What share of Te replaced by S brings the mean nearest-neighbour distance of SiSbTe3 (R-3) to 2.4010 Å, within 0.0100 Å? This was settled by calculations with r2SCAN+D3(BJ), using VASP. The answer has to be looked for among 0, 33.3, 50, 83.3 and 100 %, since runs are possible at these settings only.

The first run, at 33.3 %, gave 2.4248 Å. Too high a value was obtained, and one run does not show which way to go. A second run at 50 % gave 2.3752 Å. No setting was found that meets the tolerance. The target of 2.4010 Å lies between the results for the neighbouring settings 33.3 % and 50 %, but neither is close enough. The closest is 33.3 %, with 2.4248 Å. A straight line between the two results reaches the target at about 41 %.